The question is at which strain along [100] under uniaxial stress the minimum direct gap of Si3Ge3N8 (Pm) reaches 3.185 eV, within 0.010 eV. I answered it with calculations using PBE in GPAW. The available runs are at -1.5, 0, +1.5 and +3 %, and computing at any other setting was not possible.

A first run at -1.5 % yields 3.230 eV.

With the first run at the end of the range already too high, the search could only move one way. Running 0 % gave 3.181 eV. That is within tolerance of the target, so the search stops here.